The aim is to find, among 10 sheets that contain niobium, a crystal whose work function is within 0.09 eV of 6.06 eV. Each candidate is calculated in turn with PBEsol in VASP. The table lists the mean nearest-neighbour distance of each candidate from previous calculations.

| candidate | mean nearest-neighbour distance (Å) |
|---|---|
| Nb2SnS6 | 2.492 |
| Nb3SnSe6S2 | 2.560 |
| NbMoS4 | 2.410 |
| NbWO4 | 2.028 |
| TaNbAl2Te8 | 2.759 |
| NbWS4 | 2.411 |
| Nb3MoO8 | 2.043 |
| NbW2Se3S3 | 2.449 |
| NbCoSe4 | 2.439 |
| NbWSe4 | 2.538 |

Earlier results for sheets that contain niobium show that those with a larger mean nearest-neighbour distance mostly have a smaller work function, which guides the choice.

The first candidate, NbWSe4, gives 5.40 eV.

This is too low, so a crystal with a smaller mean nearest-neighbour distance follows: NbMoS4 (2.410 Å), which gives 6.03 eV.

This result is within tolerance of the target, so this is the crystal sought.